# Search over the biaxial strain in the (001) plane for a target minimum direct gap of SiGe3Sn2N8 (C2)

The question was at which biaxial strain in the (001) plane SiGe3Sn2N8 (C2) would have a minimum direct gap of 2.80 eV, to within 0.03 eV. Calculations with PBE0@PBE in GPAW 26.7.0 were used to answer it. All crystals had first been relaxed with PBE, and these structures were then used for the calculations. Calculations could be done only for the settings 0, +1.2, +2.4 and +3.6 %, and no values between or beyond these were available.

The search began at 0 %, with a result of 3.13 eV.

The value from the first run was too high, and that run had been made at one end of the range of settings. This left only settings on one side, and of these +1.2 % was run next, giving 3.00 eV.

From a straight line through the two most recent runs, the target lay at about +3.0 %. The next run was made at +3.6 %, the nearest available setting, and gave 2.60 eV.

A straight line through the last two runs reached the target at about +2.4 %. The nearest available setting was +2.4 %, which gave 2.82 eV.

This met the target of 2.80 eV within the tolerance, so the search was complete.